Which of the crystals that contain tantalum has the required formation energy

Among 13 crystals that contain tantalum, we seek one whose formation energy is -2.433 eV/atom, to within 0.100 eV/atom. Each candidate is calculated in turn with PBE, using CP2K. For all candidates, the mean atomic mass is known in advance. The values are as follows.

\begin{tabular}{lr}
\hline
candidate & mean atomic mass (u) \\
\hline
Ta2AsP (P-6m2) & 116.9 \\
Ta2Nb2C3N (Cmm2) & 74.7 \\
TaVO4 (Cmmm) & 49.3 \\
TaPb2BiO6 (P4/mmm) & 90.0 \\
Li2TaVO6 (R3) & 34.2 \\
Ca2TaAlO6 (P4/mmm) & 38.4 \\
CaTa2PbO6 (I-42m) & 70.5 \\
Ta5O12 (C2) & 64.5 \\
TaAl (WC type) & 104.0 \\
TaAl5 (R-3c) & 52.6 \\
BaCaYTaO6 (F-43m) & 54.3 \\
TaSnPbC (P3m1) & 129.7 \\
ScTa2NbRe2 (Cm) & 145.4 \\
\hline
\end{tabular}

For crystals that contain tantalum, earlier results indicate that the formation energy is mostly higher where the mean atomic mass is higher. The choice of candidate is guided accordingly.

1. The first candidate is Ta2Nb2C3N. Its formation energy comes out as -0.510 eV/atom.
2. Since the value is too high, the next candidate should have a lower mean atomic mass. We choose Li2TaVO6 (34.2 u), which gives -2.518 eV/atom.

The result matches the target of -2.433 eV/atom within the tolerance, so this is the crystal we were looking for.